**Mg8SeS7 (P3m1): minimum direct gap against strain along [0001] under uniaxial stress**

At which strain along [0001] under uniaxial stress does the minimum direct gap of Mg8SeS7 (P3m1) reach 3.76 eV, within 0.01 eV? Calculations with HSE06@PBE in GPAW answer this. All structures come from an earlier relaxation with PBEsol. The settings available for runs are -1, -0.5, 0, +0.5 and +1 %, and no others.

First run: at 0 %, the value is 3.72 eV.
This lies below the target. A second run at -0.5 % should show which way to go. It yields 3.76 eV.
The tolerance is met, so the search ends. It took two runs in total.